The question is which of the 9 crystals that contain lanthanum reaches a shear modulus of 18 GPa within 4 GPa. Each candidate gets its own calculation with SevenNet-l3i5+D3(BJ) in SevenNet. The table below gives the mean nearest-neighbour distance of each candidate, taken from earlier calculations.

\begin{tabular}{lr}
\hline
candidate & mean nearest-neighbour distance (Å) \\
\hline
LaTaPb2O6 (R-3) & 2.163 \\
LaAl2BiO6 (P4/mmm) & 2.046 \\
LaSc2AlO6 (R3) & 2.004 \\
La3YO6 (Pm) & 2.348 \\
LaLuAl2O6 (P4/mmm) & 2.000 \\
LaScTa2O8 (P2) & 1.986 \\
La4Lu2ScAlO12 (Cm) & 2.126 \\
LaYI2O2 (Imma) & 2.650 \\
LaTaPb2O6 (C2/m) & 2.141 \\
\hline
\end{tabular}

The candidates are crystals that contain lanthanum. In earlier results for such crystals, a larger mean nearest-neighbour distance mostly went with a lower shear modulus. This rule guides the search.

The search starts with LaAl2BiO6. The result is 114 GPa. That is too high. The next candidate has a larger mean nearest-neighbour distance. It is LaYI2O2, at 2.650 Å, and it gives 18 GPa. This is the crystal that was sought. The search ends.